**Searching crystals that contain gold for a target mean nearest-neighbour distance**

The aim was to identify which of 12 crystals that contain gold had a mean nearest-neighbour distance of 2.87 Å within 0.02 Å. Candidates were calculated one after the other with PET-OMAD-S in UPET 0.3.1.

The previously known mean atomic mass of the candidates is tabulated below.

```
candidate     structure  mean atomic mass (u)
LuInAu2         Heusler                 170.9
AgAuSn              R3m                 141.2
BaAu5            P6/mmm                 187.0
Li3Au        Cu3Au type                  54.4
Nb7Au             Im-3m                 105.9
AlGaAu     half-Heusler                  97.9
Li3AuS2            Ibam                  47.0
AuF            I4_1/amd                 108.0
Na2InAuP2         P-4m2                  70.0
InAu             P4/mmm                 155.9
Au2BrCl            Amm2                 127.3
GaAuSe2            P3m1                 106.2
```

Candidates were chosen according to earlier findings for crystals that contain gold, in which a higher mean atomic mass mostly accompanied a larger mean nearest-neighbour distance.

The search started with AlGaAu and obtained 2.61 Å.

As the result was too low, AgAuSn followed, with a higher mean atomic mass of 141.2 u. It gave 2.83 Å.

The last two results, joined by a straight line, pointed to a mean atomic mass of about 149.1 u. Among those left, InAu was closest at 155.9 u, and it gave 2.89 Å.

The search among crystals ended here, as this candidate matched the target within the tolerance.